Sought is the crystal among 13 crystals that contain tantalum with a mean nearest-neighbour distance of 2.46 Å, within 0.03 Å. The mean nearest-neighbour distance is calculated one candidate at a time with r2SCAN in VASP 6.6.1. The candidates are listed with their known mean atomic mass.

```
candidate           mean atomic mass (u)
TaNb3N4 (C2)                       64.46
Ta2VN3 (P3)                        75.81
TiTaAl2 (I4/mmm)                   70.70
Ca2TaFeO6 (P4/mmm)                 41.29
TaWO4 (P-42_1m)                    71.46
Li2Ta4O11 (R-3c)                   53.75
ZrHfTaSi (Pm)                     119.69
TaWMoP3 (Cm)                       92.28
ZrTa5C6 (P-3m1)                    89.00
TaCo6W (P-6m2)                     89.80
TaNbC2 (P2/m)                      74.47
TaNbWMoN4 (Pmm2)                   76.21
Ta2Nb3VN6 (P3m1)                   64.63
```

The choice is guided by a trend seen in earlier results for crystals that contain tantalum: the mean atomic mass and the mean nearest-neighbour distance mostly rise together. TaNbWMoN4 is calculated first, giving 2.19 Å. Since the value is too low, TaWMoP3 is calculated next for its higher mean atomic mass of 92.28 u. The result is 2.46 Å. This matches 2.46 Å within the tolerance, so the search is concluded with this crystal.